**Searching crystals that contain lead for a target mean nearest-neighbour distance**

This record follows a search through 9 crystals that contain lead for a mean nearest-neighbour distance of 3.13 Å, within 0.03 Å. Each candidate is calculated in turn with revPBE, using SIESTA 5.4.2.

Before the search, we already know the mean atomic mass of each candidate, as listed below.

| candidate | structure | mean atomic mass (u) |
|---|---|---|
| PbTiO3 | cubic perovskite | 61 |
| PbZrO3 | cubic perovskite | 69 |
| Cd4Pb2TeS5 | P3m1 | 96 |
| BaTi2PbO6 | Imm2 | 54 |
| PbTiO3 | P4mm | 61 |
| BaTi3Pb2O9 | Cmmm | 56 |
| CaTi2PbO6 | Cmcm | 44 |
| LaInPb | I4_1md | 154 |
| Zr2SnPbO6 | P4/mmm | 60 |

We rely on a trend seen in earlier results for crystals that contain lead. Those with a higher mean atomic mass mostly have a larger mean nearest-neighbour distance.

The search begins with BaTi2PbO6, and the result is 2.03 Å.

Since the value falls short of the target, LaInPb was taken next because of its higher mean atomic mass of 154 u. The result is 3.13 Å.

This crystal meets the target of 3.13 Å, and the search stops after two runs.